# Finding the biaxial strain in the (0001) plane at which InSe (P-6m2) reaches a chosen band gap

Calculations with r2SCAN+rVV10 in VASP 6.6.1 are used to find out which biaxial strain in the (0001) plane brings the band gap of InSe (P-6m2) to 1.3 eV, to within 0.1 eV. Before these calculations, the crystal structures were relaxed with PBE+D3(BJ), which is another method. No settings other than -3, -1.5, 0 and +1.5 % can be used in the calculations.

At 0 %, the first calculation gives 0.7 eV. Because the result is too low and the direction is not yet known, a second run is made at +1.5 %. This gives 0.4 eV. A linear estimate from the last two runs gives about -3.0 %. The next run is therefore made at -3 %, the nearest available setting, and gives 1.3 eV. The result is within the tolerance, so the search is complete after three runs.